The volume per atom of WS3 (ReO3 type) should come to 25.020 Å³, within 0.050 Å³. Calculations in CP2K 2026.2 with rev-vdW-DF2 show at which biaxial strain in the (111) plane this happens. Runs are possible only at -2.4, -1.2, 0, +1.2 and +2.4 %.

At 0 %, the first result is 25.397 Å³. The value so far is too high. Since stretching a crystal usually gives it more volume, the next run uses -1.2 %. It gives 25.157 Å³. A linear estimate places the target at about -1.9 %. Since -2.4 % is the nearest available setting, the next run uses it and gives 24.911 Å³. No setting reaches 25.020 Å³ within the tolerance. -2.4 % and -1.2 % are neighbours, and their results bracket the target, but neither lies within the tolerance. The closest is -2.4 %, with 24.911 Å³. A straight line between the two results reaches 25.020 Å³ at about -1.9 %.

In order of execution, the runs are as follows.

| strain (%) | volume per atom (Å³) |
|---|---|
| 0 | 25.397 |
| -1.2 | 25.157 |
| -2.4 | 24.911 |